The question is at which biaxial strain in the (001) plane the density of Cs2AuF4 (I4/mmm) reaches 5.323 g/cm³, within 0.010 g/cm³. This is answered by calculations with PBE in GPAW 26.7.0. Runs can only be performed at the following settings: 0, +1, +2 and +3 %.

The initial run was done at 0 % and yields 5.472 g/cm³.

The value so far is too high. Since stretching a crystal usually lowers its density, the next run uses +2 %, which gives 5.330 g/cm³. The target of 5.323 g/cm³ is thus met within tolerance, and the search stops here.